Search for the thickness of a film with (001) faces that gives BaO2 (I4/mmm) the wanted band gap

For BaO2 (I4/mmm), the thickness of a film with (001) faces was sought at which the calculated band gap equals 2.783 eV within 0.020 eV. All runs used PBE in VASP. Only the settings 3.5, 6.9, 10.4 and 13.8 Å were accessible in the calculations.

Starting at 10.4 Å, the calculation yields 2.480 eV. To see which way to move from a value that is too low, the setting is changed to 6.9 Å, where the result is 2.583 eV. A further step in the same direction, to 3.5 Å, gives 2.778 eV. With this value inside the tolerance, the search is complete.